Here the biaxial strain in the (001) plane serves as the setting to be tuned. The goal is a density of 2.740 g/cm³ for Si2GeO6 (C222), within 0.005 g/cm³, as calculated with rigid-ion Morse in LAMMPS 22 Jul 2025. Each calculation must use one of the settings -2.4, -1.2, 0, +1.2 and +2.4 %. Settings outside this list are not available.

Starting at 0 %, the calculation returns 2.786 g/cm³. The value obtained so far was too high. It is known that stretching a crystal usually lowers its density. The next run therefore used +1.2 %, on the side this points to. It gave 2.762 g/cm³.

Following a straight line through the two latest results, the target should lie near +2.3 %. The run is made at +2.4 % and yields 2.740 g/cm³. The result meets the target of 2.740 g/cm³ within the tolerance. No further run is needed, and the search ends after three runs.